We look for the share of Sn replaced by Pb at which Pd2GeSn (Pmn2_1) has a lattice parameter c of 6.2630 Å. A deviation of up to 0.0010 Å is accepted. Each run is an LDA calculation with VASP. Runs are only possible at 0, 25, 50, 75 and 100 %.

We start at 25 %. The result is 6.2547 Å. The result lies below the target. A second run at 50 % should show the direction. It gives 6.2632 Å. This value is close enough to the target of 6.2630 Å. The search took two runs. An interpolation between runs places the exact value of 6.2630 Å at about 49.4 %.